Selecting from crystals that contain sodium by maximum zone-centre phonon frequency without LO shift

The workflow calculates the maximum zone-centre phonon frequency without LO shift of 13 crystals that contain sodium, one at a time. It stops when a result lies within 30.0 cm⁻¹ of 246.1 cm⁻¹. The calculations use PBEsol in VASP. The table below gives the known volume per atom of each candidate. The values are taken from earlier calculations.

| candidate | structure | volume per atom (Å³) |
|---|---|---|
| NaAsTeSe | R3m | 25.24 |
| NaCu4Se3 | P4/mmm | 17.72 |
| Na4HgP2 | R-3m | 25.87 |
| NaLi2LaP2 | P-3m1 | 18.65 |
| Na3BiO4 | Cmmm | 13.07 |
| NaLaHf2O6 | I-42m | 13.07 |
| NaScTi2O6 | Fm-3m | 11.00 |
| NaTl2RhF6 | Fm-3m | 15.14 |
| NaZnO4 | P2/m | 10.70 |
| BaNaHfNbO6 | F-43m | 13.31 |
| NaCeTi2O6 | Fm-3m | 11.37 |
| NaO | Immm | 13.12 |
| NaInSe2 | R-3m | 23.80 |

For crystals that contain sodium, earlier results show a trend. Where the volume per atom is larger, the maximum zone-centre phonon frequency without LO shift is mostly lower. The choice of candidates follows this trend. The first calculation is for NaCeTi2O6. The maximum zone-centre phonon frequency without LO shift is 872.8 cm⁻¹. The value is too high. NaInSe2 is calculated next, because its volume per atom of 23.80 Å³ is larger. The result is 201.1 cm⁻¹. The value falls short of the target. A crystal with a smaller volume per atom is chosen next: NaLi2LaP2, at 18.65 Å³. It gives 405.0 cm⁻¹. No crystal meeting the target of 246.1 cm⁻¹ was found. The search rule and the computed results narrow the volume per atom to the range from 18.65 Å³ to 23.80 Å³. None of the candidates not yet computed lies within that range. The closest computed value was 201.1 cm⁻¹, for NaInSe2.